We look for a crystal with a surface energy of 3.44 J/m², within 0.08 J/m², among 9 films with (010) faces that contain tungsten. Candidates are calculated one at a time with PBEsol, using VASP 6.6.1.

For each candidate, the mean nearest-neighbour distance has been calculated before. These values are collected in the table below.

<table>
<tr><th>candidate</th><th>crystal structure</th><th>film</th><th>mean nearest-neighbour distance (Å)</th></tr>
<tr><td>NbW4(010)</td><td>Fmmm</td><td>6.7 Å</td><td>2.70</td></tr>
<tr><td>WMoO5(010)</td><td>Amm2</td><td>9.3 Å</td><td>1.86</td></tr>
<tr><td>RhWS2O2(010)</td><td>Cmmm</td><td>16.0 Å</td><td>2.11</td></tr>
<tr><td>ZrWSi2(010)</td><td>Pmc2_1</td><td>14.9 Å</td><td>2.51</td></tr>
<tr><td>TiWSi4(010)</td><td>Amm2</td><td>6.7 Å</td><td>2.51</td></tr>
<tr><td>NbW2MoSi8(010)</td><td>Cmmm</td><td>7.9 Å</td><td>2.52</td></tr>
<tr><td>RuWO4(010)</td><td>Cmmm</td><td>10.3 Å</td><td>1.94</td></tr>
<tr><td>NbWMo(010)</td><td>Fmm2</td><td>4.5 Å</td><td>2.60</td></tr>
<tr><td>IrWO4(010)</td><td>Cmmm</td><td>13.4 Å</td><td>1.96</td></tr>
</table>

Among films with (010) faces that contain tungsten, a larger mean nearest-neighbour distance has mostly gone together with a higher surface energy in earlier results, and the search uses this to choose the next candidate.

1. First, ZrWSi2(010) is calculated, giving 2.18 J/m².
2. The result is below the target. We therefore move to a crystal with a larger mean nearest-neighbour distance, namely NbW4(010) (2.70 Å), which gives 3.46 J/m².

This crystal meets the requirement, and the search ends here.